Finding a wanted formation energy among crystals of space group Fm-3m

Which of 12 crystals of space group Fm-3m has a formation energy of -2.223 eV/atom, within 0.090 eV/atom? To answer this, the formation energy is computed with PET-OMat-S, using UPET, for one candidate at a time. The following table summarizes the volume per atom of the candidates, as obtained in earlier calculations.

| candidate | volume per atom (Å³) |
|---|---|
| Li2AlInI6 | 43.112 |
| K2PtBr6 | 32.750 |
| Co7W | 11.317 |
| Rh7W | 14.226 |
| Sc6Cr2CN | 17.974 |
| Na2LiScCl6 | 24.785 |
| Ir7W | 14.647 |
| Ti2Ga6C | 15.637 |
| Rb2HfCl6 | 31.476 |
| Li2GaInI6 | 42.107 |
| Mn3Si | 11.086 |
| ThC12 | 7.637 |

The choice is guided by earlier results for crystals of space group Fm-3m, in which a larger volume per atom was mostly accompanied by a lower formation energy.

1. For the first candidate, Na2LiScCl6, the calculated formation energy is -2.011 eV/atom.
2. Because the last result is too high, the search moves to a crystal with a larger volume per atom, namely Rb2HfCl6 (31.476 Å³). The result is -2.185 eV/atom.

This crystal meets the target of -2.223 eV/atom within the tolerance, and the search ends after two runs.